## Selecting a crystal by mean nearest-neighbour distance from crystals of space group I4/mmm that contain silver

This section looks among 12 crystals of space group I4/mmm that contain silver for one whose mean nearest-neighbour distance lies within 0.03 Å of 2.63 Å. Each candidate was calculated in turn with SevenNet-0 in SevenNet. The mean atomic mass of each candidate is already known and is listed below.

\begin{tabular}{lr}
\hline
candidate & mean atomic mass (u) \\
\hline
CsAgO & 85.6 \\
KAgO & 54.3 \\
Hf2Ag & 155.0 \\
RbAgO & 69.8 \\
Cu4Ag5 & 88.2 \\
In2CdAg5 & 110.2 \\
NaAgO & 49.0 \\
LuAg2 & 130.2 \\
InAg3 & 109.6 \\
LiAgO & 43.6 \\
In3Ag & 113.1 \\
Ti2Ag & 67.9 \\
\hline
\end{tabular}

For crystals of space group I4/mmm that contain silver, earlier results indicate that the mean nearest-neighbour distance is mostly larger where the mean atomic mass is higher. I chose the candidates accordingly.

A first calculation for In2CdAg5 gave 3.00 Å. To bring the value down, I chose CsAgO, whose mean atomic mass is lower at 85.6 u. Its result was 2.40 Å. I estimated the required mean atomic mass at about 95.0 u with a straight line through the last two points. Cu4Ag5, at 88.2 u, was the closest match left and gave 2.64 Å. This crystal is the one that was sought, and the search ended after three runs.